We ask at which strain along [110] under uniaxial stress the volume per atom of GaAs (zinc blende) reaches 22.885 Å³, within 0.020 Å³. We answer this with PBE+D3(BJ) calculations in Quantum ESPRESSO 7.5. Calculations are available only at 0, +1, +2 and +3 %.

At +3 %, the first calculation yields 23.242 Å³. The result to date is too high. The next step follows from the fact that stretching a crystal usually gives it more volume. Setting +2 % gives 23.125 Å³.

The last two runs define a straight line. This line meets the target at about -0.1 %. We use 0 %, the nearest available setting, and obtain 22.882 Å³. The target, 22.885 Å³, is thus met within the tolerance. In total the search took three runs.